A target Debye temperature among crystals of space group C2 that contain oxygen

This section searches 13 crystals of space group C2 that contain oxygen for a Debye temperature of 236.13 K within 20.00 K. Each candidate is calculated in turn with MACE-MPA-0+D3(BJ) in MACE 0.3.16. Earlier calculations give the mean nearest-neighbour distance of each candidate, as the following table lists.

\begin{tabular}{lr}
\hline
candidate & mean nearest-neighbour distance (Å) \\
\hline
MgHfIn6O12 & 2.0577 \\
Ge2CO6 & 1.5579 \\
GeC2O6 & 1.4271 \\
MgSc3HfIn3O12 & 2.0096 \\
HfSi2GeO8 & 1.6690 \\
Si2CO6 & 1.4926 \\
Zr3Hf3Ge2O16 & 1.9496 \\
LaLuTa2O8 & 1.9812 \\
YScHf2O7 & 2.0016 \\
Al3AsP2O12 & 1.6190 \\
LaScSi2O7 & 1.7408 \\
Na3LiNb4O12 & 1.9846 \\
CdGe2SnO7 & 1.8271 \\
\hline
\end{tabular}

Among crystals of space group C2 that contain oxygen, a larger mean nearest-neighbour distance mostly goes with a lower Debye temperature, according to earlier results. The search uses this to pick the next candidate.

Our first calculation, for GeC2O6, gives a Debye temperature of 682.60 K. We continue with MgHfIn6O12, whose mean nearest-neighbour distance is larger at 2.0577 Å, because the last result is too high. This yields 228.51 K. This crystal meets the target of 236.13 K, and the search stops.